Lattice parameter a of Ga2InN3 (Cm) as a function of share of Ga replaced by Al

The aim is to find the share of Ga replaced by Al at which Ga2InN3 (Cm) has a lattice parameter a of 12.12 Å, within 0.02 Å. Method: PBE in VASP. The search is limited to 0, 25, 50, 75 and 100 %, as runs at other settings are not possible.

Starting at 0 % gives 12.28 Å. Starting at the extreme setting left a value that is too high. Every remaining setting lies on one side. The next run uses 25 % and gives 12.20 Å. A straight line through the last two runs reaches the target at about 50 %. The nearest available setting is 50 %, which gives 12.12 Å. That result is close enough to 12.12 Å. The search stops after three runs.